We search 13 crystals that contain platinum for a density of 4.57 g/cm³, allowing a tolerance of 0.40 g/cm³. Each candidate is treated individually with Quantum ESPRESSO at the PBE level. The following table gives the known mean atomic mass for all candidates.

| candidate | structure | mean atomic mass (u) |
|---|---|---|
| Sc2Pt3Si2 | Pbam | 104.47 |
| PdPtSi2 | Pmc2_1 | 89.42 |
| FeCoNiPt | Pmmm | 92.14 |
| Al2CoPt | P4/mmm | 76.99 |
| Pt7Sb | Fm-3m | 185.92 |
| CaPt3O4 | Pm-3n | 86.16 |
| NiPtRu6Si4 | Pm | 81.04 |
| SrPtSb3 | I4mm | 129.60 |
| Ni2CuPt | P-6m2 | 94.00 |
| Pd3Pt5 | I4/mmm | 161.83 |
| Fe2Co2Ni3Pt | Pmm2 | 75.09 |
| SrPt2As2 | P4/nmm | 125.52 |
| Na2PtH4 | I4/mmm | 35.01 |

Within crystals that contain platinum, a higher mean atomic mass has mostly been found together with a higher density in previous results, and this observation informs which candidate is examined next.

The first candidate is PdPtSi2, with a calculated density of 9.77 g/cm³.

This result is too high, so a crystal with a lower mean atomic mass is chosen next: Fe2Co2Ni3Pt, with a mean atomic mass of 75.09 u. It gives 10.54 g/cm³.

The result for Fe2Co2Ni3Pt moved away from the target, contrary to the rule of thumb, indicating that the mean atomic mass is not the only factor. The search continues. With the result too high, Na2PtH4 is selected for its lower mean atomic mass (35.01 u). Its calculated value is 4.35 g/cm³.

Its result meets the target of 4.57 g/cm³, so this is the crystal that was looked for.